Runs with PBE+D3(BJ) in GPAW 26.7.0 determine at which pressure the mean nearest-neighbour distance of BiSCl (Pnma) equals 2.7359 Å, within 0.0004 Å. We can run calculations only at 0, 1.5, 3 and 6 GPa.

The search begins at 6 GPa, with a result of 2.7380 Å.

The first run uses a setting at the end of the available range and gives a value that is too high. Only settings on one side remain, so the next run uses 3 GPa, which gives 2.7361 Å. This lies within the tolerance of the target, so the search ends here.